### NiAs (NiAs type): volume per atom controlled by biaxial strain in the (11-20) plane

This entry determines the biaxial strain in the (11-20) plane at which the volume per atom of NiAs (NiAs type) reaches 14.758 Å³, within 0.020 Å³, using PBE calculations in VASP 6.6.1. The data cover the settings -1, 0, +1 and +2 % and no others.

The first run, at 0 %, gives 14.532 Å³. The value so far is too low. Since stretching a crystal usually gives it more volume, the next setting is +2 %, on the side this points to. It gives 14.769 Å³. With that, the result lies within the tolerance, and the search stops after two runs. An exact value of 14.758 Å³ corresponds, by interpolation, to about +1.91 %.